We have 11 crystals that contain fluorine and want one with a band gap of 6.51 eV, allowing 0.20 eV. Calculations with PBE0 in the unnamed code are made for one candidate at a time. For every candidate the mean atomic mass is known beforehand, and we list it below.

```
candidate         structure  mean atomic mass (u)
KNiF3      cubic perovskite                  31.0
PbF2               fluorite                  81.7
BaF2               fluorite                  58.4
KCdF3      cubic perovskite                  41.7
CaF2               fluorite                  26.0
ZnF2                 rutile                  34.5
TlF                    Pbcm                 111.7
BaLiF3     cubic perovskite                  40.3
GaF               CsCl type                  44.4
SrF2               fluorite                  41.9
KMgF3      cubic perovskite                  24.1
```

For crystals that contain fluorine, earlier results suggest that mean atomic mass and band gap mostly move in opposite directions. A candidate with a higher mean atomic mass is therefore likely to have a smaller band gap, and we choose accordingly.

Starting with SrF2, we obtain 9.76 eV. Too high, then, and so the next candidate should have a higher mean atomic mass. We take PbF2 (81.7 u) and find 6.45 eV. The search is finished, since this crystal comes close enough to 6.51 eV. It took two runs.